Which biaxial strain in the (110) plane gives KMgP (P4/nmm) the wanted minimum direct gap

To find the biaxial strain in the (110) plane that gives KMgP (P4/nmm) a minimum direct gap of 3.037 eV within 0.020 eV, I ran G0W0@PBE calculations in VASP. The geometries come from a prior relaxation with PBEsol. The available settings for runs are -4.5, -3, -1.5 and 0 %, and no others.

I started at -4.5 %, which gives 3.160 eV. With the first run at the limit of the range giving a value that was too high, every remaining setting lies on one side of it. Next in line was -3 %, which gave 3.043 eV. This meets the target of 3.037 eV within the tolerance, and the search stops after two runs.